At which pressure does the minimum direct gap of Al3As2P (P3m1) reach 2.65 eV, within 0.01 eV? Calculations with G0W0@LDA in ABINIT 10.8.3 answer this. Before these calculations, the structures had been relaxed with PBEsol. Only the settings 0, 1, 2, 3 and 4 GPa are available for the runs, so the answer has to be one of these.

The search begins with a run at 0 GPa, which gives 2.59 eV. Next comes 1 GPa, which gives 2.65 eV. It is chosen because the first run, made at the extreme setting, gave a value that was too low, so only settings on the opposite side are left to try. The run at 1 GPa gives 2.65 eV, within the allowed range around 2.65 eV. So the answer is 1 GPa, found in two runs.